We need the strain along [001] under uniaxial stress that brings the volume per atom of Pb2TeS (C2/m) to 30.859 Å³, within 0.030 Å³. Runs are made with PET-OMat-S in UPET 0.3.1. Results can be obtained only for -3, -1.5, 0, +1.5 and +3 %.

At 0 %, the first calculation gives 31.178 Å³. It is known that stretching a crystal usually gives it more volume. The value is too high, so -3 % is the next setting. It gives 30.849 Å³. The result is close enough to 30.859 Å³. The search ends here, after two runs. Between the runs, the interpolated setting for 30.859 Å³ is about -2.91 %.